# Selecting from crystals of space group P4_2/mmc by formation energy

Which of 8 crystals of space group P4_2/mmc has a formation energy of 0.0838 eV/atom, within 0.0100 eV/atom? We calculate the formation energy with PBEsol in the unnamed code, one candidate at a time. Before any calculation, we have the mean atomic mass of every candidate, as follows.

```
candidate  mean atomic mass (u)
TaPtMo2                     142
LiCuS                        34
PtS                         114
W3Mo                        162
PtSe                        137
PtTe                        161
LiPbP                        82
PtO                         106
```

Earlier results for crystals of space group P4_2/mmc show that those with a higher mean atomic mass mostly have a higher formation energy. This guides the choice of candidates.

We begin with TaPtMo2, which gives −0.2180 eV/atom. Since the result falls short of the target, the next candidate has a higher mean atomic mass. We take W3Mo (162 u) and find 0.0901 eV/atom. This crystal matches the target 0.0838 eV/atom and ends the search after two runs.